For AlGa2InO6 (Cm), the biaxial strain in the (001) plane is sought at which the density equals 5.303 g/cm³ to within 0.006 g/cm³. The runs are done with MACE-MPA-0 in MACE. Runs are available only at 0, +0.5, +1 and +1.5 %.

The run at 0 % comes first and gives 5.416 g/cm³. So far the value was too high. The next setting, +0.5 %, lies on the side indicated by the fact that stretching a crystal usually lowers its density. Its result was 5.378 g/cm³. By a straight line through the two latest values, the target lies at about +1.49 %. At +1.5 %, the nearest setting, the result is 5.302 g/cm³. This meets the target of 5.303 g/cm³ within the tolerance, and the search stops after three runs.